Which of 8 films that contain oxygen has an electron affinity of 3.432 eV, within 0.100 eV? To answer this, I calculated the electron affinity of one candidate after another with HSE06@PBE in GPAW. I took the geometries from a prior relaxation with r2SCAN. For reference, the candidates and their band gap, known from earlier calculations, are:

| candidate | crystal structure | film | band gap (eV) |
|---|---|---|---|
| SnO2(0001) | P3_221 | 14.6 Å | 3.26 |
| Al2O3(100) | C2/m | 17.4 Å | 6.23 |
| YAsO4(110) | I4_1/amd | 5.0 Å | 5.50 |
| Sb2O3(001) | Pccn | 5.4 Å | 1.35 |
| SrWO4(001) | I4_1/a | 11.8 Å | 6.19 |
| ZrO2(010) | P2_1/c | 5.2 Å | 3.67 |
| CaMoO4(001) | I4_1/a | 8.5 Å | 5.24 |
| LuOF(0001) | R-3m | 18.6 Å | 6.19 |

Earlier results for films that contain oxygen show that those with a larger band gap mostly have a smaller electron affinity. I used this to guide the choice of the next candidate.

1. The first candidate is Sb2O3(001), whose electron affinity comes out as 5.104 eV.
2. To bring the result down, I turned to SnO2(0001), which has a larger band gap of 3.26 eV. Its result is 5.462 eV.
3. The result of SnO2(0001) departs from the expected trend and moves away from the target, so more than the band gap is involved. The search went on. Since the result exceeds the target, the next candidate has a larger band gap. I took YAsO4(110) (5.50 eV) and obtained 3.384 eV.

With this result, the crystal meets the target value 3.432 eV, and no further candidates were needed.